**Lattice parameter c of Ba2MgInGe2 (Pmm2) as a function of share of Ge replaced by Si**

For Ba2MgInGe2 (Pmm2), the lattice parameter c should be 7.9480 Å, within 0.0040 Å. Which share of Ge replaced by Si gives this? PET-MAD-S 1.6 calculations in UPET 0.3.1 are used to find out. The choice of setting is limited to 0, 25, 50, 75 and 100 %.

The calculation at 0 % comes first. It gives 8.0080 Å. The first value was too high, and it came from an end setting. Only one direction is open. The next run uses 25 % and gives 7.9857 Å.

Draw a straight line through the last two results. It meets the target near 67 %. So the next run is at 75 %, which gives 7.9483 Å. This is within the tolerance of the target value. We stop here after three runs.